### Control of the density of GeO2 (rutile) by the biaxial strain in the (001) plane

Calculations with rev-vdW-DF2 in VASP locate the biaxial strain in the (001) plane at which the density of GeO2 (rutile) comes to 6.111 g/cm³, accepting a deviation of 0.020 g/cm³. We compute this quantity only at -2, -1, 0, +1 and +2 %.

The search begins at 0 %, which yields 5.936 g/cm³.

So far the value is too low. The known trend that stretching a crystal usually lowers its density points toward -1 %, and the run there produces 6.017 g/cm³.

A straight line through the last two runs reaches the target at about -2.2 %. The nearest available setting, -2 %, gives 6.097 g/cm³.

With this value inside the tolerance around the target of 6.111 g/cm³, the search concludes.

The table below lists all runs described above in the order in which we performed them.

```
strain (%),density (g/cm³)
0,5.936
-1,6.017
-2,6.097
```